Using MACE-MPA-0 in MACE 0.3.16, we went through 12 crystals of space group I4mm one candidate at a time, looking for one with a maximum zone-centre phonon frequency without LO shift of 623 cm⁻¹, within 20 cm⁻¹.

Earlier calculations give the mean nearest-neighbour distance for every candidate, as summarised in the following table.

```
candidate,mean nearest-neighbour distance (Å)
AlCoCu,2.4544
HfTiMoN3,2.1150
TaNbW3,2.7725
HfMoGe,2.7794
LaMgAlO4,1.9030
Nb2VCN2,2.1131
SrCaMoO4,2.1107
TiAlCo,2.5194
CoNiRu,2.5323
Ti2Cu3RuW2,2.5976
TiAlRu,2.6133
BaNi2SiPb,2.5838
```

Earlier results for crystals of space group I4mm show that those with a larger mean nearest-neighbour distance mostly have a lower maximum zone-centre phonon frequency without LO shift, and we use this to guide the choice among them. We begin with Nb2VCN2, whose maximum zone-centre phonon frequency without LO shift comes out at 551 cm⁻¹. To bring the result up, we pick a crystal with a smaller mean nearest-neighbour distance, namely SrCaMoO4 (2.1107 Å), and obtain 631 cm⁻¹. The result falls within the tolerance, so this is the crystal the search was after.